**Target defect formation energy within point defects in crystals that contain yttrium**

This search goes through 13 point defects in crystals that contain yttrium looking for a defect formation energy of 7.56 eV (tolerance 0.40 eV). Each candidate is calculated on its own, using SevenNet-l3i5+D3(BJ) in SevenNet 0.13.0. From earlier calculations we already know the outward shift of the neighbours for every candidate. Here they are:

\begin{tabular}{lrrr}
\hline
candidate & crystal structure & defect & mean outward shift of neighbours (Å) \\
\hline
LaLuY2O6 & Pm & O vacancy (next to 2 La and 2 Y), cell of 29 atoms & -0.018 \\
La2LuY3O9 & P3m1 & Y vacancy (site 3 of 3), cell of 44 atoms & 0.260 \\
Y3Sc4InN8 & Pmmm & N vacancy (next to 4 Sc and 2 Y), cell of 31 atoms & 0.102 \\
Y2Si2O7 & C2/m & Si vacancy, cell of 32 atoms & 0.123 \\
YNbGe2O8 & I-4 & Ge vacancy (site 2 of 2), cell of 23 atoms & 0.129 \\
LaYO3 & P3m1 & O vacancy (3-fold site), cell of 29 atoms & 0.047 \\
YSc3In2N6 & Pmm2 & Sc vacancy (site 3 of 3), cell of 23 atoms & 0.190 \\
YSc2In2N5 & R-3m & N vacancy (next to 6 Sc), cell of 29 atoms & 0.147 \\
YGaSe3 & P3m1 & Se vacancy (next to 3 Ga), cell of 34 atoms & -0.143 \\
LaYAl2O6 & R32 & Y vacancy, cell of 39 atoms & 0.224 \\
YScInN3 & Pmmm & Sc vacancy, cell of 23 atoms & 0.212 \\
La2LuYO6 & P3m1 & Lu-on-La antisite (site 1 of 2), cell of 30 atoms & -0.178 \\
NaLiY2Se4 & C2/m & Li vacancy, cell of 31 atoms & 0.042 \\
\hline
\end{tabular}

Earlier results for point defects in crystals that contain yttrium show that those with a larger outward shift of the neighbours mostly have a higher defect formation energy, which helps pick the next candidate. We started with the N vacancy in YSc2In2N5. Its defect formation energy comes out at 4.16 eV. Too low, so we chose the Y vacancy in La2LuY3O9, with a larger outward shift of the neighbours of 0.260 Å. It gives 12.38 eV. A straight line through the last two results puts the target at an outward shift of the neighbours of about 0.194 Å. Of those left, the Sc vacancy in YSc3In2N6 (0.190 Å) is closest, and it gives 7.53 eV. That matches 7.56 eV within the tolerance, so this is our crystal.